## Tuning the volume per atom of MgZnCd2Te4 (I-4) by biaxial strain in the (001) plane

Which biaxial strain in the (001) plane gives MgZnCd2Te4 (I-4) a volume per atom of 34.27 Å³, within 0.03 Å³? Runs with PET-OMat-S in UPET settle it. No setting other than -1, -0.5, 0, +0.5 and +1 % can be run.

At 0 %, the first result is 34.07 Å³.

The value so far is too low. Since stretching a crystal usually gives it more volume, the next setting is +0.5 %, which gives 34.19 Å³.

A straight line through the last two results points to roughly +0.83 %. We take +1 %, the nearest setting available, and get 34.32 Å³.

The target 34.27 Å³ is bracketed by the neighbouring settings +0.5 % and +1 %, but neither result is close enough, so the search stops without a hit. +1 % is closest at 34.32 Å³. Interpolating linearly yields about +0.81 %.